# Finding a target bulk modulus among crystals that contain strontium

The goal is a crystal with a bulk modulus of 54.04 GPa. A deviation of up to 0.70 GPa is accepted. There are 10 crystals that contain strontium to choose from. We calculate them one by one with r2SCAN+D3(BJ) in VASP.

For each candidate, the formation energy is known from earlier work. The table collects these results.

```
candidate     structure  formation energy (eV/atom)
SrS           rock salt                       -2.55
SrO           rock salt                       -3.08
SrSe          rock salt                       -2.41
Sr2Si      antifluorite                       -0.47
BaSrTl4O4          P2/m                       -1.62
SrCaH4           P4/mmm                       -0.65
Sr4Se3S           Pm-3m                       -2.43
SrH2           fluorite                       -0.66
SrTe          rock salt                       -2.06
Sr4SeS3           Pm-3m                       -2.51
```

Earlier work on crystals that contain strontium shows a trend. A higher formation energy mostly comes with a lower bulk modulus. The next candidate is chosen with this in mind. First comes Sr4SeS3. Its result is 52.41 GPa. Too low. The next candidate should have a lower formation energy. SrS, at -2.55 eV/atom, gives 54.42 GPa. The crystal matches the target within the tolerance. The search ends.